This entry records a search for the share of Mo replaced by Nb at which Mo (bcc) has a density of 10.024 g/cm³, to within 0.080 g/cm³. All runs use PET-OMAD-S in UPET 0.3.1. The accessible settings are limited to 0, 25, 50, 75 and 100 %, and the answer is therefore confined to these values.

The first run, at 75 %, gave 9.219 g/cm³.

The value falls short of the target, and one run alone does not indicate the direction. A second run at 25 % gave 10.014 g/cm³. The target is thus met within the tolerance, and the search concludes.